For 9 films that contain manganese, the maximum atomic spin moment is calculated successively with HSE06 in the unnamed plane-wave code until one is found with a value of 3.96 μB, within 0.02 μB. The calculations rest on crystal structures obtained beforehand by relaxation with PBEsol.

For each candidate the density of states near the Fermi level is known from prior calculations, as set out below.

```
candidate,crystal structure,film,DOS within 0.2 eV of the Fermi level (states/eV per atom)
Mn5Al3Co10Sn2(110),–,"10 Å, Sn at the surface",0.27
Mn2ZnO6(10-10),P-31m,12.4 Å,0.11
Mn2GaCo(110),F-43m,8.0 Å,0.13
NbMnIr2(101),–,"9 Å, Mn at the surface",0.64
Mn5Al3Co10Si2(110),–,"10 Å, Si at the surface",0.36
Mn3Ga(10-10),P6_3/mmc,13.2 Å,0.36
Mn2Al3B10(10-11),–,"10 Å, Mn at the surface",0.12
Mn5Zn2Al3Co10(110),–,"10 Å, Zn at the surface",0.37
Ba2TiMnSe6(10-10),P-3m1,18.0 Å,0.11
```

Earlier results for films that contain manganese show that those with a higher density of states near the Fermi level mostly have a larger maximum atomic spin moment, and this tendency guides the choice of candidates.

The first candidate is Mn2Al3B10(10-11), and its maximum atomic spin moment comes out at 3.75 μB. As the result is too low, Mn2GaCo(110) is chosen next, its density of states near the Fermi level of 0.13 states/eV per atom being higher. It produces 3.96 μB. With this value the search is complete, as this crystal meets the requirement.